**Searching films that contain titanium for a chosen density of states near the Fermi level**

Among 9 films that contain titanium, we search for one with a density of states near the Fermi level of 0.494 states/eV per atom, within 0.010 states/eV per atom, calculating each candidate in turn with PBEsol in the unnamed code. Earlier calculations already give the mean nearest-neighbour distance of each candidate, listed below.

| candidate | crystal structure | film | mean nearest-neighbour distance (Å) |
|---|---|---|---|
| Ti4Al6Ni5Ru5(110) | – | 10 Å, Ti at the surface | 2.49 |
| ZrTiNbN3(11-20) | P3m1 | 9.3 Å | 2.08 |
| ZrTi2N2O(110) | I4mm | 10.9 Å | 2.09 |
| Ti3CN2(100) | C2/m | 9.0 Å | 2.04 |
| ZrTiSi2Ge2(100) | C2 | 4.4 Å | 2.53 |
| TiNi4Mo(110) | C2/m | 10.1 Å | 2.45 |
| HfTi2NbN4(010) | C2/m | 7.6 Å | 2.04 |
| TiNiSi4(11-20) | R-3m | 3.6 Å | 2.30 |
| HfTiCN(11-20) | R3m | 7.8 Å | 2.09 |

Among films that contain titanium, a larger mean nearest-neighbour distance mostly goes with a higher density of states near the Fermi level, according to earlier results. The search uses this to pick its next candidate.

The search starts with HfTiCN(11-20). Its density of states near the Fermi level is 0.278 states/eV per atom. Too low. We turn to TiNiSi4(11-20), whose mean nearest-neighbour distance is larger at 2.30 Å, and obtain 0.500 states/eV per atom. This is the crystal the search is after, found after two runs.